For TiAg (P4/nmm), the biaxial strain in the (110) plane that brings the density to 7.369 g/cm³ within 0.009 g/cm³ was sought through calculations with PBE in SIESTA. Calculations can be performed only at the following settings: -0.8, 0, +0.8 and +1.6 %.

Initially, a value of 7.389 g/cm³ was obtained at −0.8 %. The result up to this point was too high. This, together with the fact that stretching a crystal usually lowers its density, led to +0.8 % being calculated next, and 7.310 g/cm³ was obtained. The results at −0.8 % and +0.8 % bracket the target. At 0 %, between them, 7.346 g/cm³ was obtained. No setting was found to meet the target. Results for −0.8 % and 0 %, which are adjacent among the available settings, enclose 7.369 g/cm³, yet both lie outside the tolerance. Linear interpolation places the target near −0.43 %. The closest result, 7.389 g/cm³, was obtained for −0.8 %.